## Tuning the density of AlGa2InPN3 (Pm) by biaxial strain in the (001) plane

Here we look for the biaxial strain in the (001) plane at which the density of AlGa2InPN3 (Pm) equals 5.342 g/cm³, within 0.010 g/cm³, based on LDA calculations in CP2K. Runs are available only at the following settings: -3, -2, -1 and 0 %.

The first run, at 0 %, gives 5.282 g/cm³. Going to −2 % is the natural next step, because the value is too low and stretching a crystal usually lowers its density. The run at −2 % gives 5.413 g/cm³. From a straight line through the two latest results, the target should be reached at roughly −0.9 %. At −1 %, the nearest setting available, the result is 5.347 g/cm³. That falls within the tolerance, which completes the search in three runs.